# Matching a wanted net spin moment per atom within films with (100) faces

Task: among 11 films with (100) faces, find one whose net spin moment per atom is 0.60 μB, within 0.07 μB. Candidates are computed one after another. We use WC in FLEUR. The geometry of each crystal was first relaxed with PBEsol.

From earlier calculations we have the following densities of states near the Fermi level.

```
candidate,crystal structure,film,DOS within 0.2 eV of the Fermi level (states/eV per atom)
Ni3AuPd(100),–,"7 Å, Au at the surface",1.629
Co2NiCu(100),I4/mmm,6.9 Å,1.328
Fe5Ni2(100),C2/m,12.2 Å,1.130
LuTi2Ge2Sb(100),–,"7 Å, Lu at the surface",0.821
CoCu2(100),I4/mmm,6.1 Å,0.860
Fe2CoNi(100),Pmma,5.3 Å,1.186
Ni3Pd2(100),–,"7 Å, Pd at the surface",1.648
VAl3(100),I4/mmm,7.5 Å,0.669
NiCu(100),–,"8 Å, Cu at the surface",1.171
Zr3TiZnPt(100),–,"11 Å, Ti at the surface",1.277
TiVSi2(100),–,"7 Å, V at the surface",0.886
```

Among films with (100) faces, a higher density of states near the Fermi level mostly goes with a larger net spin moment per atom. Earlier results show this. We use it to pick the next candidate.

The search begins with Zr3TiZnPt(100). It gives 0.15 μB. This is too low. So a crystal with a higher density of states near the Fermi level comes next. That is Ni3AuPd(100), with a density of states near the Fermi level of 1.629 states/eV per atom. It gives 0.47 μB. The value is too low. We choose Ni3Pd2(100), whose density of states near the Fermi level is higher, at 1.648 states/eV per atom. It returns 0.58 μB. This matches the target of 0.60 μB. The crystal sought is found after three runs.